Among 11 crystals that contain antimony, a crystal is sought whose effective electron mass equals 0.54 mₑ to within 0.01 mₑ. Candidates are calculated one after the other with GLLB-SC in GPAW 26.7.0. All values refer to crystal structures that had been relaxed with PBE+D3(BJ) in an earlier step.

For each candidate, the band gap has been obtained in earlier calculations. These values are as follows.

| candidate | band gap (eV) |
|---|---|
| BiSbI6 (R3) | 3.4 |
| Bi2Sb2Te4SeS (Cm) | 0.7 |
| BiSbI6 (P312) | 2.9 |
| Sb2IBrO2 (P4mm) | 2.4 |
| SbAs7S12 (Pm) | 1.6 |
| Bi3SbTe4Se2 (Cm) | 0.7 |
| SbI3 (R-3) | 3.1 |
| TaSbCl8 (Cmmm) | 2.1 |
| Bi4Sb4Te3Se3S6 (Pm) | 0.6 |
| Sb7AsS12 (Pm) | 1.9 |
| CuBiSbCl (P3m1) | 0.9 |

For crystals that contain antimony, earlier results indicate that the effective electron mass is mostly larger where the band gap is larger. The choice of the next candidate follows this.

The first candidate is SbAs7S12, whose effective electron mass comes out as 0.38 mₑ. The result lies below the target. Moving to a larger band gap, the next candidate is Sb2IBrO2, at 2.4 eV, and it gives 0.38 mₑ. This is too low, so a crystal with a larger band gap is taken next: BiSbI6 (R3), whose band gap is 3.4 eV. It gives 0.54 mₑ. This crystal is therefore the one sought, and the search ends.